### Finding the share of Si replaced by C that gives Si (diamond) a chosen volume per atom

For Si (diamond), the share of Si replaced by C is to be found at which the volume per atom comes to 6.684 Å³ ± 0.500 Å³. Each setting is calculated with PBEsol in GPAW 26.7.0. We can perform runs at 0, 37.5, 62.5, 87.5 and 100 %, but at no other settings.

A first calculation at 37.5 % returns 12.520 Å³. This is too high. One run does not show which way to move, so a second run is made at 62.5 %. It gives 9.151 Å³. Assuming a straight-line dependence through the last two runs, the target would be met at about 81 %. At 87.5 %, the nearest available setting, the result is 6.804 Å³. This value satisfies the tolerance, so the protocol stops at this point.